The minimum direct gap of HfO2 (Pnma) should come to 3.99 eV, within 0.01 eV. The biaxial strain in the (001) plane that achieves this is sought with r2SCAN+SOC in the unnamed code. The available settings are -2.4, -1.2, 0, +1.2 and +2.4 %, and nothing in between can be run.

The first run, at -2.4 %, gives 3.88 eV.

Already at an end of the range, the first run gave a value that is too low. That leaves settings on one side only. Next is 0 %, which gives 3.93 eV.

The last two results, joined by a straight line, point to about +2.9 %. At +2.4 %, the closest setting, the value is 3.99 eV.

This lies within the tolerance. Done in three runs.